This memo records a search among 8 crystals that contain hydrogen for a band gap of 3.95 eV within 0.04 eV, calculating one candidate at a time with PBE0 in the unnamed code.

For each candidate, volume per atom is already available from earlier calculations:

| candidate | volume per atom (Å³) |
|---|---|
| BaHCl (P4/nmm) | 23.32 |
| H4NF (P6_3mc) | 10.14 |
| MgH2 (rutile) | 10.07 |
| NaH (P6_3/mmc) | 16.34 |
| RbH (rock salt) | 27.50 |
| NaH (zinc blende) | 17.51 |
| CsH (rock salt) | 32.40 |
| LiHS (Ama2) | 15.70 |

Earlier results for crystals that contain hydrogen show that a larger volume per atom mostly goes with a smaller band gap. This guides the choice among crystals that contain hydrogen.

Starting with MgH2, the calculated band gap is 5.56 eV.

To bring the value down, a crystal with a larger volume per atom is taken: NaH (zinc blende), at 17.51 Å³. Its result is 5.34 eV.

Since the value exceeds the target, RbH is chosen next for its larger volume per atom of 27.50 Å³. Result: 4.63 eV.

The result is above the target, so the next candidate has a larger volume per atom: CsH, at 32.40 Å³. It gives 3.97 eV.

This crystal is the one sought. The search is complete.